For Zr (hcp), the pressure is sought at which the c-axis product of resistivity and mean free path comes to 10.9 ×10⁻¹⁶ Ω m², with a tolerance of 0.1 ×10⁻¹⁶ Ω m². Each run is an r2SCAN calculation in the unnamed code. Calculations are available only at 0, 2, 4 and 6 GPa.

The search starts at 0 GPa, where the result is 11.6 ×10⁻¹⁶ Ω m². A value that is too high at the extreme setting of the range leaves only one direction open. The search continued with 2 GPa and obtained 11.3 ×10⁻¹⁶ Ω m².

A linear estimate from the last two runs places the target near 4.7 GPa. The closest setting that can be used is 4 GPa, and it yields 10.9 ×10⁻¹⁶ Ω m². This satisfies the tolerance around the target 10.9 ×10⁻¹⁶ Ω m², and the search concludes after three runs.